Solution: choosing the biaxial strain in the (111) plane that gives SiC (zinc blende) its wanted birefringence

Sought is the biaxial strain in the (111) plane that brings the birefringence of SiC (zinc blende) to -0.039, to within 0.004, as calculated with PBE in Quantum ESPRESSO 7.5. Runs can be done only at -2, -1, 0, +1 and +2 %.

Run one is made at 0 % and gives 0.000. Too high so far. A second run at +1 %, needed to see the direction, gives -0.019. A straight line through the last two runs reaches the target at about +2.1 %. The nearest available setting is +2 %, which gives -0.040. That result is close enough to the target of -0.039, and the search stops after three runs.

For reference, here are all the runs in the sequence in which they were made.

```
strain (%)  birefringence, extraordinary less ordinary index
0                                                      0.000
1                                                     −0.019
2                                                     −0.040
```